At which biaxial strain in the (0001) plane does the density of Ni4Pt (R-3m) reach 11.43 g/cm³, within 0.03 g/cm³? Calculations with PBE in VASP 6.6.1 answer the question. Calculations are available only at -2, -1, 0, +1 and +2 %.

Starting at +1 %, the result is 11.58 g/cm³.

So far the value is too high. It is known that stretching a crystal usually lowers its density, and this points to +2 % as the next setting. The calculation there gives 11.44 g/cm³. Since the value is now within the tolerance, no further runs are needed. The search took two runs in all.